# Which pressure gives HfWO5 (Pmn2_1) the band gap we want?

Using TPSS in VASP 6.6.1, I look for the pressure at which the band gap of HfWO5 (Pmn2_1) equals 0.87 eV, within 0.01 eV. For this exercise, runs are possible at 0, 4, 8 and 16 GPa only.

At 0 GPa, the first result is 0.93 eV. Because the first setting was already the last one available in its direction, a value that is too high leaves me with one side to search. I pick 4 GPa and obtain 0.87 eV. That is close enough to 0.87 eV, and the search ends.